The target is a mean nearest-neighbour distance of 3.1944 Å, within 0.0200 Å, among 13 crystals with the rock-salt structure that contain tellurium. Each candidate is calculated in turn with PET-OMat-S, using UPET 0.3.1.

Below, the candidates appear with their mean atomic mass, which is known in advance.

```json
[
  {"candidate": "CdTe", "mean atomic mass (u)": 120.00},
  {"candidate": "EuTe", "mean atomic mass (u)": 139.78},
  {"candidate": "PtTe", "mean atomic mass (u)": 161.34},
  {"candidate": "TbTe", "mean atomic mass (u)": 143.26},
  {"candidate": "HgTe", "mean atomic mass (u)": 164.09},
  {"candidate": "BeTe", "mean atomic mass (u)": 68.31},
  {"candidate": "FeTe", "mean atomic mass (u)": 91.72},
  {"candidate": "InTe", "mean atomic mass (u)": 121.21},
  {"candidate": "PdTe", "mean atomic mass (u)": 117.01},
  {"candidate": "ZnTe", "mean atomic mass (u)": 96.49},
  {"candidate": "YTe", "mean atomic mass (u)": 108.25},
  {"candidate": "PbTe", "mean atomic mass (u)": 167.40},
  {"candidate": "CrTe", "mean atomic mass (u)": 89.80}
]
```

The choice is guided by earlier results for crystals with the rock-salt structure that contain tellurium: those with a higher mean atomic mass mostly have a larger mean nearest-neighbour distance.

The search opens with PtTe, whose mean nearest-neighbour distance comes out as 2.7902 Å. Since the result falls short of the target, PbTe follows, its mean atomic mass being higher at 167.40 u. The result is 3.2863 Å. From a linear estimate the target lies near a mean atomic mass of 166.28 u. Among the candidates left, HgTe at 164.09 u is closest. It returns 3.0747 Å. For a target of 3.1944 Å, the results and the search rule narrow the mean atomic mass to the range from 164.09 u to 167.40 u. No remaining candidate lies in that range. The nearest value found belongs to PbTe: 3.2863 Å.